The aim is to find the pressure at which CsFeSb (P4/nmm) has a maximum lasting d-shell moment of 1.64 μB, within 0.03 μB. Method: PBEsol+DMFT in w2dynamics. Before these calculations, each structure was relaxed with PBEsol. The calculations assume a paramagnet at 600 K. The available settings are 0, 2, 4 and 8 GPa, and no others can be run.

The search starts at 8 GPa, with a result of 1.07 μB.

Starting at the extreme setting left a value that is too low. Every remaining setting lies on one side. The next run uses 4 GPa and gives 1.32 μB.

A straight line through the two latest runs points to about -1.1 GPa. The run at 0 GPa, closest to it, gives 1.65 μB.

This meets the target of 1.64 μB within the tolerance, and the search ends after three runs.

Below are the runs in sequence, as described above.

<table>
<tr><th>pressure (GPa)</th><th>max. lasting moment of a d shell (μB)</th></tr>
<tr><td>8</td><td>1.07</td></tr>
<tr><td>4</td><td>1.32</td></tr>
<tr><td>0</td><td>1.65</td></tr>
</table>